Crystals of three elements: looking for a suitable minimum direct gap

I looked for one of 14 crystals of three elements with a minimum direct gap of 2.52 eV within 0.20 eV, calculating the candidates one by one with mBJ in VASP 6.6.1. These calculations start from structures relaxed earlier with r2SCAN. For guidance, the table below gives the known mean atomic mass of each candidate.

<table>
<tr><th>candidate</th><th>mean atomic mass (u)</th></tr>
<tr><td>NbVO5 (Cm)</td><td>31.98</td></tr>
<tr><td>GaIn5As6 (P31m)</td><td>91.11</td></tr>
<tr><td>MgZnO2 (R-3m)</td><td>30.42</td></tr>
<tr><td>CdGeAs2 (I-42d)</td><td>83.72</td></tr>
<tr><td>CaHfO3 (P6_3/mmc)</td><td>53.31</td></tr>
<tr><td>CdCS3 (R-3c)</td><td>44.12</td></tr>
<tr><td>ScNiP (half-Heusler)</td><td>44.87</td></tr>
<tr><td>Ge6TeSe5 (C2/m)</td><td>79.85</td></tr>
<tr><td>Zn5Se4S (R3m)</td><td>67.48</td></tr>
<tr><td>Zn2CdSe3 (P6_3mc)</td><td>80.01</td></tr>
<tr><td>YSc5N6 (Pmmm)</td><td>33.14</td></tr>
<tr><td>Si2GeC5 (Cm)</td><td>23.61</td></tr>
<tr><td>Sn3Pb5Se8 (P2/m)</td><td>126.49</td></tr>
<tr><td>ZrSi4C5 (R3m)</td><td>26.36</td></tr>
</table>

Among crystals of three elements, a higher mean atomic mass usually goes with a smaller minimum direct gap, at least in earlier results. That steered which candidates I picked.

The first candidate was ScNiP, with a minimum direct gap of 1.28 eV.

The value falls short, which calls for a lower mean atomic mass. Si2GeC5, with 23.61 u, gave 2.51 eV.

So this is the crystal in question, and the search ended after two runs.